A search over the pressure for a target lattice parameter a in VMnSbAs (P3m1)

For VMnSbAs (P3m1), the task is to find the pressure at which the lattice parameter a comes to 3.6052 Å, give or take 0.0050 Å. The runs were done with PBEsol in GPAW. One thing to be aware of is that the setting cannot be varied freely. Runs are possible at 0, 2, 4 and 6 GPa and at no other values.

Starting at 0 GPa, the value is 3.6393 Å. The current result is too high, and pressure usually shortens the lattice parameters. Putting those two together, the next setting to try was 2 GPa. It gave 3.6070 Å. That is within the tolerance, so the search stops here.